**A search of point defects in crystals that contain silicon for a specified substitution energy**

Which of 11 point defects in crystals that contain silicon has a substitution energy of 0.68 eV, within 0.10 eV? We calculated the substitution energy with PET-OMat-S in UPET, one candidate at a time.

Values of the change in volume per atom from earlier calculations are collected for all candidates in the following table.

```
candidate,crystal structure,defect,change in volume (%)
Al2Fe3Si3,P-1,"Bi-doped, cell of 32 atoms",4.2
Si2Ge5Sn,P3m1,"Sb-doped, cell of 32 atoms",0.3
CdSiP2,I-42d,"Au-doped, cell of 40 atoms",-0.7
Sr2Ni2SiGe,Pmm2,"Ga-doped, cell of 24 atoms",0.4
Si2Ge2SnC,P3m1,"Al-doped, cell of 24 atoms",-2.3
SiSnC2,P3m1,"Sb-doped, cell of 32 atoms",2.1
Si2GeSnO8,Immm,"Sb-doped, cell of 48 atoms",-0.4
Fe6Si,R-3m,"Ru-doped, cell of 28 atoms",1.3
SiGe,P-3m1,"Sb-doped, cell of 36 atoms",1.8
Si5GeN8,I-4,"Ga-doped, cell of 28 atoms",2.4
Co3NiSi8,Pmmm,"As-doped, cell of 24 atoms",1.5
```

Earlier results for point defects in crystals that contain silicon show that those with a larger change in volume per atom mostly have a higher substitution energy. This trend was used to guide the choice among the candidates.

The first candidate, Ga-doped Sr2Ni2SiGe, gives a substitution energy of 0.47 eV.

With the value below the target, the search moved to Ru-doped Fe6Si, a crystal with a larger change in volume per atom (1.3 %), which gives 0.73 eV.

As this value matches the target within the tolerance, the search ends with this crystal, after two runs in total.